We want to find the share of Ti replaced by Hf at which TiO2 (P4_2/mnm) has a lattice parameter c of 2.98 Å, give or take 0.01 Å. To do so, we run calculations with PBE+U+D3(BJ) in the unnamed code. Only the following settings can be computed: 0, 25, 50, 75 and 100 %.

A first calculation at 75 % yields 3.17 Å. Since the result lies above the target and one run says nothing about the trend, a second run follows at 25 %. The result is 3.05 Å. Still short of the target, we push on to 0 %. The run there yields 2.98 Å. The value now falls within the accepted range around the target, so the search is complete after three runs.